Finding the right share of Sn replaced by Ge for the volume per atom of Si2SnC (R3m)

Our aim was to tune the share of Sn replaced by Ge until the volume per atom of Si2SnC (R3m) came within 0.100 Å³ of 16.861 Å³. All runs were done in GPAW 26.7.0 with PBE. The runs were limited to 0, 33.3, 66.7 and 100 %, so no other settings were available to us.

We started at 100 % and got 16.249 Å³. The value from the first run, at the extreme setting, was too low. With only one direction left to go, we moved on to 66.7 %. This run gave 16.898 Å³. That lies within the tolerance of the target, so no more runs are needed.